### Solving for the share of Y replaced by La at which Y3ScO6 (R3) reaches a target formation energy

The share of Y replaced by La is varied for Y3ScO6 (R3). The aim is a formation energy of -3.53 eV/atom, with a tolerance of 0.01 eV/atom. Quantum ESPRESSO computes each run with PBE. Only the following settings can be computed: 0, 33.3, 66.7 and 100 %.

The first run is at 33.3 %. It gives -3.49 eV/atom. Too high. A single run cannot show the direction. The next run is at 0 %. It yields -3.53 eV/atom. This matches the target of -3.53 eV/atom within the tolerance. The search ends after two runs.